Goal: find the strain along [100] under uniaxial stress at which ZrO2 (P2_1/c) has a minimum direct gap of 6.890 eV (±0.006 eV). All runs used PBE0-1/3 in VASP 6.6.1. All structures had been relaxed with r2SCAN before these runs. Runs are only available at -2.4, -1.2, 0, +1.2 and +2.4 %.

I started at 0 % and got 6.873 eV. Too low. With one point the direction is unclear, so a second run at +2.4 % gives 6.810 eV.

Drawing a straight line through the last two results gives about −0.6 %. At −1.2 %, the closest setting, the result is 6.888 eV. That meets the target of 6.890 eV within the tolerance, so no further runs are needed.